## Selection by net spin moment per atom among crystals that contain arsenic

The search concerns which of 13 crystals that contain arsenic has a net spin moment per atom of 1.779 μB to within 0.060 μB. Candidates are evaluated one by one using r2SCAN in the unnamed plane-wave code. Structural relaxation was performed separately, using PBE, before the properties were computed.

Below, the candidates are given with the density of states near the Fermi level known from earlier calculations.

```
candidate   structure  DOS within 0.2 eV of the Fermi level (states/eV per atom)
GdCuAs2        P4/nmm                                                      0.221
Mn2AlAs          P2_1                                                      0.506
MnAs        NiAs type                                                      0.450
Mn3Ni3AsP2        P-6                                                      0.578
Ca3TiAs2C       P-6m2                                                      0.506
CrCoAs          P-62m                                                      0.519
AlFe6AsN2       I-42m                                                      0.619
GdYAs2           R-3m                                                      0.073
FeReAs          P-62m                                                      0.555
FeMoAs2        Pmn2_1                                                      0.462
CrCuAs          P-62m                                                      0.262
LaMnBiAs       I4/mmm                                                      1.027
CrFeAs          P-62m                                                      0.911
```

Among crystals that contain arsenic, a smaller net spin moment per atom has mostly been found together with a higher density of states near the Fermi level in earlier work. The selection is guided accordingly.

1. The search begins with Mn2AlAs, for which a net spin moment per atom of 1.190 μB is calculated.
2. A lower density of states near the Fermi level is sought next because the value is too low, and CrCuAs, with a density of states near the Fermi level of 0.262 states/eV per atom, gives 1.334 μB.
3. The value falls short of the target, so a candidate with a lower density of states near the Fermi level is chosen. For GdYAs2 (0.073 states/eV per atom), 1.750 μB is obtained.

This result is within the tolerance, so this crystal was identified as the one sought.